## Tl (hcp): setting the Fermi velocity by pressure

The task is to find the pressure at which the Fermi velocity of Tl (hcp) reaches 11.567 ×10⁵ m/s, within 0.060 ×10⁵ m/s. We answer this with r2SCAN calculations in VASP. The settings we are able to run are 0, 1.5, 3 and 4.5 GPa, and no others.

We start at 0 GPa and get 11.102 ×10⁵ m/s.

The first run, at the outermost setting, gave a value that is too low. With that, the search can only move in one direction. Next comes 1.5 GPa, with a result of 11.543 ×10⁵ m/s.

That is close enough to 11.567 ×10⁵ m/s, and the search ends after two runs.